## Finding a crystal with a chosen substitution energy among indium-doped crystals that contain sulfur

Out of 14 indium-doped crystals that contain sulfur, I looked for one with a substitution energy of 0.78 eV, within 0.09 eV. Each candidate was calculated in turn using r2SCAN in the unnamed code.

Values of the change in volume per atom from earlier calculations are available for all the candidates and are listed in the table.

```
candidate    crystal structure                                                               defect  change in volume (%)
GeS2                     I-42d                                           In-doped, cell of 48 atoms                   0.5
Cu2GeS3                   Imm2                                           In-doped, cell of 30 atoms                   1.6
Zn5CdTe5S                 P3m1                                           In-doped, cell of 48 atoms                   0.6
TiSnS4                    Imma                                           In-doped, cell of 36 atoms                   0.2
Cd4TeS3                   R-3m                                           In-doped, cell of 32 atoms                   0.7
MgZnCd2TeS3                 Pm                                           In-doped, cell of 32 atoms                   1.2
CuAgHgSnS4                 I-4                                           In-doped, cell of 32 atoms                  -0.1
MgS                     P6_3mc                                           In-doped, cell of 32 atoms                   1.9
ReMoTe2S2                 Imm2                                           In-doped, cell of 24 atoms                   6.5
MgCu2SiS4               Pmn2_1                                           In-doped, cell of 32 atoms                   2.9
BaBBiS4                    P-1                                           In-doped, cell of 42 atoms                   1.2
SiS2                     I-42d                                           In-doped, cell of 48 atoms                   1.4
Cu2HgGeS4                I-42m  In-doped, +1.5% biaxial strain in the (001) plane, cell of 32 atoms                   0.4
MgZn2S3                    R3m                                           In-doped, cell of 48 atoms                   1.9
```

The choice of candidates was guided by earlier results for indium-doped crystals that contain sulfur, in which a larger change in volume per atom is mostly accompanied by a higher substitution energy.

I began with In-doped MgCu2SiS4, which gives 0.88 eV.

As this is too high, a crystal with a smaller change in volume per atom was needed, and In-doped MgS, at 1.9 %, gives 3.14 eV.

The rule of thumb does not work for In-doped MgS, whose result moved away from the target. The change in volume per atom is evidently not the whole story, and the search goes on. Since the result is too high, I moved to In-doped CuAgHgSnS4, whose change in volume per atom is smaller at -0.1 %, and this gives -0.31 eV.

The last two results give a linear estimate of about 0.5 % for the change in volume per atom. Among those left, In-doped GeS2 comes nearest at 0.5 %, and its result is 0.81 eV.

This lies close enough to the target of 0.78 eV, so the search ended with this crystal after four runs.